# Volume per atom as a selection criterion within crystals of space group R-3m that contain selenium

The question here is which of 10 crystals of space group R-3m that contain selenium has a volume per atom of 29.0 Å³, within 0.2 Å³. The volume per atom was calculated with SevenNet-l3i5+D3(BJ) in SevenNet, for one candidate at a time. We list below the mean atomic mass of all candidates, which is known beforehand.

```
candidate    mean atomic mass (u)
Bi2TeSe2                      141
NaAsSe2                        64
Bi2Te2Se                      150
Bi8Se9                        140
Bi2Se3                        131
BiSbTeSe2                     123
MnBi2Te2Se2                   127
NaSbSe2                        76
Sb2TeSe2                      106
Sb2Se3                         96
```

The choice is guided by earlier results for crystals of space group R-3m that contain selenium: those with a higher mean atomic mass mostly also have a larger volume per atom.

The search begins with Bi2TeSe2. Its volume per atom is 30.2 Å³. Since the result is too high, we moved to a lower mean atomic mass and calculated MnBi2Te2Se2 (127 u), obtaining 28.0 Å³. The linear estimate based on the last two results is a mean atomic mass of about 133 u. We therefore calculated Bi2Se3, whose mean atomic mass of 131 u is the closest among those left, and obtained 28.3 Å³. The value lies below the target. A crystal with a higher mean atomic mass is therefore next: Bi8Se9, whose mean atomic mass is 140 u. It gives 28.9 Å³. That matches the target of 29.0 Å³, so this is the crystal sought, found after four runs.